Screening crystals that contain cadmium for a target bulk modulus

Which of 10 crystals that contain cadmium has a bulk modulus within 1 GPa of 41 GPa? Candidates are calculated one by one with optB88-vdW in CP2K. The table lists the formation energy of each candidate, taken from earlier calculations.

```
candidate,formation energy (eV/atom)
Ga2CdS4 (spinel),-0.760
Cd4Te3S (Pm-3m),-0.404
Cd3PbSe4 (Pm-3m),-0.524
CdPb3Se4 (Pm-3m),-0.575
CaCdAu2 (Heusler),-0.637
Cd4TeSeS2 (P4mm),-0.547
CdPbAs2 (I-42d),0.003
Ca3Tl2Cd (P-3m1),-0.475
CdGeAs2 (I-42d),-0.090
La2CdS4 (spinel),-1.850
```

The candidates are crystals that contain cadmium. For such crystals that contain cadmium, earlier results link a higher formation energy with a lower bulk modulus in most cases. The choice relies on this link.

The first calculation, for CdGeAs2, yields a bulk modulus of 51 GPa. Above target. Next is CdPbAs2, chosen for its higher formation energy (0.003 eV/atom), with the result 41 GPa. The value falls inside the tolerance. This is the crystal the search was for.